**Tuning the volume per atom of HfV3O8 (Pmmm) through the share of V replaced by Nb**

The question for HfV3O8 (Pmmm) is this: at which share of V replaced by Nb does its volume per atom come to 11.889 Å³, within 0.070 Å³? Calculations with PBEsol in VASP will tell us. The only settings at which we can run the calculation are 0, 33.3, 66.7 and 100 %.

The search opens with a run at 66.7 %, which gives 11.497 Å³.

The value is below the target, but from one run alone we cannot tell in which direction to go. A second run at 33.3 % gives 10.922 Å³.

Fitting a straight line to the last two points, we expect the target at about 89 %, so the next run is at 100 %, the nearest available setting. It yields 11.870 Å³.

The result therefore lies close enough to the target of 11.889 Å³, and we stop after three runs.